**Finding the right biaxial strain in the (0001) plane for the density of Sb2TeSe2 (R-3m)**

At what biaxial strain in the (0001) plane does the density of Sb2TeSe2 (R-3m) reach 6.204 g/cm³, within 0.008 g/cm³? Calculations with PBE+D3(BJ) in VASP answer the question. Runs were possible at a fixed set of values, namely 0, +1, +2 and +3 %.

The search begins at 0 %, which gives 6.307 g/cm³. A known effect guides the next step: stretching a crystal usually lowers its density. The value so far is too high. So the search moves to +2 %. That run gives 6.200 g/cm³.

This meets the target closely enough, and the search ends. An exact 6.204 g/cm³ would lie at about +1.93 %, if we interpolate between the runs.